This search determines the pressure that brings the lattice parameter a of Na3YBr6 (Fm-3m) to 10.60 Å, within 0.03 Å. Calculations use r2SCAN and are performed in GPAW. Runs are available only at the following settings: 0, 2, 4 and 6 GPa.

The initial calculation at 0 GPa yields 11.15 Å.

As pressure usually shortens the lattice parameters, a value that is too high indicates on which side to continue. The next run uses 4 GPa and yields 10.62 Å.

The result agrees with the target of 10.60 Å within the tolerance. The search is complete after two runs.